The problem is to find the biaxial strain in the (11-20) plane at which the band gap of In2S3 (R-3c) reaches 1.69 eV, within 0.02 eV. Calculations with GLLB-SC in GPAW 26.7.0 are used to answer it. It should be mentioned that the crystal structures had been relaxed with PBEsol before these values were calculated. The search is restricted to the settings at which runs can be performed, namely -1.5, 0, +1.5 and +3 %.

The first run, at +1.5 %, gives 1.52 eV.

The value falls short of the target, but one run does not tell us which way to proceed. We therefore try -1.5 %, which gives 1.79 eV.

A straight line through the last two runs reaches the target at about -0.4 %. The nearest available setting is 0 %, which gives 1.69 eV.

This value is close enough to 1.69 eV, and the search is complete after three runs.